We look for a density of states near the Fermi level of 0.662 states/eV per atom, within 0.030 states/eV per atom, among 11 crystals that contain molybdenum. Each candidate is calculated separately. The method is RPBE, the program VASP. The atomic positions and cells had been relaxed with PBE before these runs. The table gives the known mean atomic mass of each candidate.

```
candidate         structure  mean atomic mass (u)
TiMo                   Cmmm                  71.9
TaCo6Mo              P4/mmm                  78.8
Ru2Mo           cubic Laves                  99.4
VMoN2                 P-6m2                  43.7
ZrMoN2                P-6m2                  53.8
NbMoN2             P6_3/mmc                  54.2
WMoN2                  P3m1                  77.0
SrMoO3     cubic perovskite                  46.3
MoP                 WC type                  63.5
Co6WMo               P4/mmm                  79.2
TiMoN2                 P3m1                  43.0
```

The mean atomic mass helps us here. In earlier results for crystals that contain molybdenum, crystals with a higher mean atomic mass mostly also had a higher density of states near the Fermi level. We start with VMoN2. The result is 0.622 states/eV per atom. Too low. We need a higher mean atomic mass, so we take SrMoO3 (46.3 u). It gives 0.379 states/eV per atom. The rule of thumb did not work for SrMoO3. Its result lies further from the target. The mean atomic mass is only part of the story. We go on. As the result falls short of the target, we turned to MoP, whose mean atomic mass is higher (63.5 u). The calculated value is 0.404 states/eV per atom. The result is too low. A crystal with a higher mean atomic mass should help. We choose WMoN2, at 77.0 u, and get 0.655 states/eV per atom. This crystal meets the target of 0.662 states/eV per atom. The search ends after four runs.